The search covers 10 crystals of space group Fmm2 that contain chlorine. Target: a lattice parameter b of 10.7012 Å, within 0.0500 Å. Each run is one r2SCAN calculation in VASP for one candidate.

For every candidate, we already know the mean atomic mass:

<table>
<tr><th>candidate</th><th>mean atomic mass (u)</th></tr>
<tr><td>Cs2TeI3Cl3</td><td>97.8</td></tr>
<tr><td>Cs2SiCl3F3</td><td>50.8</td></tr>
<tr><td>Rb2KAsCl3F3</td><td>44.8</td></tr>
<tr><td>LuYCl3F3</td><td>53.4</td></tr>
<tr><td>K2WBr3Cl3</td><td>67.6</td></tr>
<tr><td>Cs2AgAuBr5Cl</td><td>100.6</td></tr>
<tr><td>Cs2AgAuBr3Cl3</td><td>91.7</td></tr>
<tr><td>Cs2Tl2Br3Cl3</td><td>102.1</td></tr>
<tr><td>Cs2Pb2Br5Cl</td><td>111.5</td></tr>
<tr><td>Cs2PtCl3F3</td><td>69.4</td></tr>
</table>

Earlier results for crystals of space group Fmm2 that contain chlorine give a useful rule. A higher mean atomic mass mostly comes with a larger lattice parameter b. So the mean atomic mass guides the choice.

We start with Cs2Tl2Br3Cl3. The result is 11.6722 Å.

The result is above the target. Next: a crystal with a lower mean atomic mass, namely K2WBr3Cl3 (67.6 u). Result: 10.3913 Å.

A straight line through the last two results puts the target at a mean atomic mass of about 75.9 u. Of the remaining candidates, Cs2PtCl3F3 comes nearest (69.4 u). It gives 10.3704 Å.

Cs2PtCl3F3 breaks the rule of thumb. Its result moved away from the target. Clearly mean atomic mass is not the only factor. We go on. Since the result is too low, we choose a crystal with a higher mean atomic mass. This is Cs2AgAuBr3Cl3, at 91.7 u. Its result is 10.7250 Å.

This crystal meets the target of 10.7012 Å. The search ends after four runs.